Worked solution: matching the density of TaVSi2As2 (P4mm) by choice of share of As replaced by P

I search for the share of As replaced by P at which the density of TaVSi2As2 (P4mm) comes to 6.93 g/cm³, accepting a deviation of 0.06 g/cm³. Each run is an HSE06 calculation in the unnamed plane-wave code. Runs are only possible at 0, 25, 50, 75 and 100 %.

I start at 50 %, which gives 7.53 g/cm³. This is too high, and one run does not tell me which way to go, so I try 0 %. It gives 8.10 g/cm³. Since the last step went the wrong way, I reverse and calculate at 75 %. The result is 7.25 g/cm³. That moved toward the target but fell short. I continue to 100 % and get 6.95 g/cm³. I am now within the tolerance of the target and stop after four runs.